Which of 11 crystals of space group R3m has an elastic constant C33 of 111.52 GPa, within 10.00 GPa? We calculate the elastic constant C33 with SevenNet-l3i5 in SevenNet, one candidate at a time.

The following table collects the mean nearest-neighbour distance of each candidate from earlier calculations.

```
candidate	mean nearest-neighbour distance (Å)
CoNiPt2Si8	2.35
HfTi4V2N7	2.11
BeGeAs2	2.32
CaZrCu2Sn2	2.70
HfPbO2F2	2.17
AlInSbN	2.17
Lu2YAlN4	2.30
Hf2Nb2CrC5	2.22
Li3SbTe3S	2.55
Zn5Cd2SeS6	2.40
CdGeN2	1.95
```

Among crystals of space group R3m, earlier results show that the elastic constant C33 is mostly lower when the mean nearest-neighbour distance is larger. This guides our choice of candidate.

To begin, we take HfPbO2F2, which gives 146.69 GPa. Too high. The next candidate should have a larger mean nearest-neighbour distance, so we take Hf2Nb2CrC5, at 2.22 Å, and get 402.67 GPa. The rule of thumb did not hold for Hf2Nb2CrC5, whose result moved away from the target. Other things besides the mean nearest-neighbour distance play a role, so the search goes on. We are above the target, so we go to CaZrCu2Sn2, whose mean nearest-neighbour distance of 2.70 Å is larger. This gives 88.86 GPa. Too low. The next candidate should have a smaller mean nearest-neighbour distance, so we take Li3SbTe3S, at 2.55 Å, and get 21.18 GPa. For Li3SbTe3S the value went the wrong way, which the rule of thumb did not predict. This shows the mean nearest-neighbour distance is only part of the story, and the search continues. To bring the value up toward the target, we try Zn5Cd2SeS6, with a smaller mean nearest-neighbour distance of 2.40 Å. The result is 116.93 GPa. We are now close enough to the target of 111.52 GPa, and this crystal is the one we wanted.